MgScGaO4 (R3m): density controlled by biaxial strain in the (0001) plane

Target: a density of 4.142 g/cm³ ± 0.010 g/cm³ for MgScGaO4 (R3m). Setting varied: biaxial strain in the (0001) plane. Method: r2SCAN, run in VASP 6.6.1. The accessible settings are limited to -1.5, 0, +1.5 and +3 %.

First run: 0 %, giving 4.268 g/cm³. The result so far is too high. As stretching a crystal usually lowers its density, the search moves to +3 %, which yields 4.141 g/cm³. That is within the tolerance. The search stops here, after two runs.